Among 10 crystals that contain fluorine, find one with a minimum direct gap of 8.9 eV (tolerance 0.2 eV). Calculations: PBE0 in VASP, one candidate per run. The structures were relaxed with PBE+D3(BJ) beforehand. Known mean atomic mass of each candidate:

| candidate | structure | mean atomic mass (u) |
|---|---|---|
| AlH4NF4 | I4/mcm | 12.10 |
| Br2Cl3F3 | Cm | 40.39 |
| HgF2 | rutile | 79.53 |
| ScH4NF4 | I4/mcm | 13.90 |
| YAgI2F2 | R3m | 81.43 |
| GaH4NF4 | I4/mcm | 16.38 |
| MgF2 | rutile | 20.77 |
| InH4NF4 | I4/mcm | 20.89 |
| CdF2 | rutile | 50.14 |
| ZrHfCl4F4 | P2 | 48.75 |

Going by past results for crystals that contain fluorine, those with a higher mean atomic mass mostly show a smaller minimum direct gap, and the candidate is chosen accordingly.

Starting with ZrHfCl4F4: 6.2 eV.

As the value fell short of the target, InH4NF4, whose mean atomic mass is lower at 20.89 u, was calculated next and gave 6.8 eV.

Too low. A lower mean atomic mass should help, so the next candidate is AlH4NF4, with a mean atomic mass of 12.10 u. It gives 9.6 eV.

Joining the last two results by a straight line, the target falls at a mean atomic mass of about 14.30 u. Next is ScH4NF4, at 13.90 u: 8.9 eV.

This hits the target: ScH4NF4 at 8.9 eV, after four runs in total.